Among 10 crystals of space group P-6m2, I searched for the one whose density is 8.863 g/cm³, with a tolerance of 0.080 g/cm³. I calculated the density for each candidate in turn using SevenNet-0 in SevenNet.

The table below lists the mean atomic mass of each candidate, which was already known.

| candidate | mean atomic mass (u) |
|---|---|
| Ti4TeO3 | 46 |
| Sc4CdPb | 83 |
| Al5CuIr | 56 |
| TiMo2CN2 | 47 |
| NiCu2Te3 | 95 |
| LaGaHg | 136 |
| ZrTaSe2 | 108 |
| Mn3Al3Co2 | 45 |
| Zr4AlPb | 100 |
| Ni2TeSe | 81 |

I chose the next candidate based on earlier results for crystals of space group P-6m2, where a higher mean atomic mass usually comes with a higher density.

The search started with Al5CuIr, whose density turned out to be 6.122 g/cm³. The value was too low. I therefore picked LaGaHg, with a higher mean atomic mass of 136 u, and got 8.835 g/cm³. So this is the crystal I was searching for, and I stopped at this point.